From 9 crystals that contain germanium, a crystal with a band gap of 0.50 eV, within 0.03 eV, is to be found. Candidates are calculated singly with G0W0@PBE in VASP 6.6.1. The crystal structures were relaxed with rev-vdW-DF2 before these calculations.

The following table gives the mean atomic mass of each candidate, known in advance.

| candidate | structure | mean atomic mass (u) |
|---|---|---|
| Ge3SnTeSe3 | Pm | 87.64 |
| ScGe2SbSe5 | P3m1 | 78.54 |
| ScGe2SbS5 | P3m1 | 52.48 |
| ScGe2SbTe5 | P3m1 | 105.55 |
| GeSiO3 | R-3 | 29.74 |
| Ge2Sn2TeS3 | Pm | 75.81 |
| GeSnS2 | Pmc2_1 | 63.86 |
| Ge2IN | Pmn2_1 | 71.54 |
| GeBi3SbTe7 | P3m1 | 142.88 |

Earlier results for crystals that contain germanium show that those with a higher mean atomic mass mostly have a smaller band gap. This is used to guide the choice of candidates.

1. First, ScGe2SbSe5 is calculated. Its band gap is 0.89 eV.
2. The result is too high. Ge3SnTeSe3, whose mean atomic mass is higher at 87.64 u, follows and gives 0.51 eV.

The crystal sought is thus identified after two runs.